We search 10 crystals that contain nitrogen for one with a minimum direct gap of 0.55 eV, within 0.10 eV. Each candidate is calculated separately with LAK in VASP 6.6.1. The relaxed structures come from PBEsol. The mean atomic mass of each candidate is already known:

```
candidate,structure,mean atomic mass (u)
Hf3Ge3N8,R-3m,61.8
Hf3Ge3N8,P-6,61.8
GaInN2,R3m,53.1
Cu2AgN,P4/mmm,62.2
Si3Pb3N8,R3,58.4
Al4Ga3InN8,Pm,34.0
Y2Sc3N5,R-3m,38.3
Sr6TeCN2,P4/mmm,69.3
YSc4N5,I4/m,33.9
Al2B3N5,R3m,15.6
```

In crystals that contain nitrogen, a smaller minimum direct gap mostly goes with a higher mean atomic mass, according to earlier results. This guides the search.

1. The first candidate is Al4Ga3InN8. Its minimum direct gap comes out as 3.06 eV.
2. The value is above the target. We move to a higher mean atomic mass and try Cu2AgN (62.2 u), which gives 0.49 eV.

This crystal fits, and the search is done after two runs.